## Si2GeSnO8 (Imm2): reaching a target mean nearest-neighbour distance by varying the pressure

Here I looked for the pressure that gives Si2GeSnO8 (Imm2) a mean nearest-neighbour distance of 1.7857 Å, allowing a deviation of 0.0010 Å. All runs used TPSS in VASP. One thing to be aware of is that the setting cannot be varied freely. Runs are possible at 0, 5, 10 and 15 GPa and at no other values.

The first run, at 0 GPa, gives 1.8096 Å. The current result is too high, and pressure usually brings the atoms closer together. Putting those two together, the next setting to try was 5 GPa. It gave 1.8010 Å. The last two points, joined by a straight line, hit the target at about 13.9 GPa. The nearest setting to that is 15 GPa, which comes out at 1.7850 Å. This is close enough to the target of 1.7857 Å, and the search ends after three runs.